The target is a density of 8.38 g/cm³ for TiIr2RuO8 (Cmm2), to within 0.01 g/cm³. Runs with PBE in VASP at different values of the strain along [010] under uniaxial stress are used to locate it. The available settings for this search are -1.6, -0.8, 0, +0.8 and +1.6 %, so the answer has to be taken from these alone.

The initial setting is 0 %, and it gives 8.42 g/cm³. Because stretching a crystal usually lowers its density, a result that is too high tells us which side of the range to try next. We therefore choose +0.8 % and obtain 8.38 g/cm³. This lies within the tolerance, which completes the search.